# Choice of a crystal among crystals of space group P3m1 by band gap

Which of 12 crystals of space group P3m1 has a band gap of 1.75 eV, within 0.08 eV? The band gap is calculated with G0W0@LDA in ABINIT, one candidate at a time. Relaxation of the crystal structures was done first, with PBE. The mean atomic mass of the candidates, known in advance, is listed below.

| candidate | mean atomic mass (u) |
|---|---|
| CaBe2CS | 20 |
| LiAuCl2 | 69 |
| SiC2 | 17 |
| CaGaGeH | 46 |
| MgZrSeC | 52 |
| YScO3 | 36 |
| NaBiSe2 | 97 |
| SiGe2 | 58 |
| YScInN3 | 48 |
| ScBN2 | 21 |
| ScInPN | 51 |
| Al2InP3 | 44 |

For crystals of space group P3m1, earlier results link a higher mean atomic mass to a smaller band gap in most cases. The choice of the next candidate follows this trend.

The first candidate is Al2InP3, with a band gap of 1.87 eV. Too high, so the search moves to a higher mean atomic mass. The choice is YScInN3, with 48 u, which gives 2.19 eV. The rule of thumb fails for YScInN3, whose result moved away from the target. The mean atomic mass does not settle the matter alone. To lower the result, a crystal with a higher mean atomic mass is taken: SiGe2 (58 u). Its result is 0.71 eV. By a linear estimate, the target lies at a mean atomic mass of about 51 u. The next candidate is ScInPN, nearest at 51 u, with a result of 1.75 eV. This is the crystal that was looked for, and the search stops here.